Finding a wanted transverse speed of sound among crystals of three elements

Which of 12 crystals of three elements has a transverse speed of sound of 1.50 km/s, to within 0.20 km/s? We calculate the transverse speed of sound one candidate at a time with SevenNet-l3i5+D3(BJ) in SevenNet. The table below lists the mean nearest-neighbour distance of each candidate, taken from earlier calculations.

| candidate | structure | mean nearest-neighbour distance (Å) |
|---|---|---|
| NbRhSi | half-Heusler | 2.529 |
| Sb4Te3Se3 | C2/m | 2.885 |
| AlNO4 | P3_221 | 1.444 |
| ScAl5N6 | R3 | 1.900 |
| ZnPbP2 | I-42d | 2.447 |
| GaInN2 | P3m1 | 2.005 |
| TiGe2O6 | C2 | 1.762 |
| LuScO3 | R3m | 2.085 |
| Al3In2P5 | R3m | 2.401 |
| Si11GeN16 | P1 | 1.734 |
| ZrSi5N8 | R-3m | 1.837 |
| Ba2Hf7Se16 | R-3 | 2.706 |

For crystals of three elements, earlier results suggest that as the mean nearest-neighbour distance rises, the transverse speed of sound tends to fall. That helps in choosing which candidate to try.

First we calculate Al3In2P5 and obtain 3.13 km/s.

The result is above the target. Next is Sb4Te3Se3, with a larger mean nearest-neighbour distance of 2.885 Å, which gives 1.60 km/s.

So this is the crystal that matches the target of 1.50 km/s, and the search ends.